I ask which of 9 crystals of space group Cmme has a maximum zone-centre phonon frequency without LO shift of 620 cm⁻¹, within 20 cm⁻¹, and calculate the maximum zone-centre phonon frequency without LO shift one candidate at a time with PBEsol in the unnamed plane-wave code. Earlier calculations give the mean nearest-neighbour distance for each candidate, as summarised below.

```
candidate	mean nearest-neighbour distance (Å)
NbMo	2.71
LiCuO	1.82
AgAuO	2.03
Al2CoCu	2.48
In4CuAg	2.79
WMo	2.72
Na4TiP2O9	1.78
NaAuO	2.06
Al2CuRu	2.53
```

Among crystals of space group Cmme, a larger mean nearest-neighbour distance has mostly gone with a lower maximum zone-centre phonon frequency without LO shift in earlier results, and I rely on this to choose among the candidates.

I start with Al2CoCu, whose maximum zone-centre phonon frequency without LO shift comes out as 524 cm⁻¹. The result falls short of the target. I therefore choose NaAuO, whose mean nearest-neighbour distance is smaller at 2.06 Å, and obtain 633 cm⁻¹. This crystal matches the target of 620 cm⁻¹ within the tolerance, so it is the one I was looking for. The search took two runs.